**Screening crystals of space group Pmm2 by band gap**

This section looks for a band gap of 1.07 eV among 10 crystals of space group Pmm2, with a tolerance of 0.10 eV. Calculations use LDA in VASP 6.6.1 and are done one by one. Earlier calculations provide the formation energy for all candidates. They are listed here.

```
candidate  formation energy (eV/atom)
KLaTi2O6                        -3.50
KLaHf2O6                        -3.70
In3Cu3Sb2                        0.12
SrTiSeO2                        -2.61
Zr3TiO8                         -3.72
Lu2ScNb                          0.17
KLaZr2O6                        -3.60
La2ScNb                          0.36
TiTaW2Si4                       -0.29
FeCoNi2B4                       -0.42
```

Among crystals of space group Pmm2, earlier results link a higher formation energy to a smaller band gap in most cases. We use this to choose.

First candidate: Lu2ScNb. Result: 0.00 eV.

The value is below the target, so we pick a lower formation energy. FeCoNi2B4 has -0.42 eV/atom and gives 0.00 eV.

The result falls short of the target. We move to SrTiSeO2, with a lower formation energy of -2.61 eV/atom, and get 1.04 eV.

This crystal is the one that was looked for.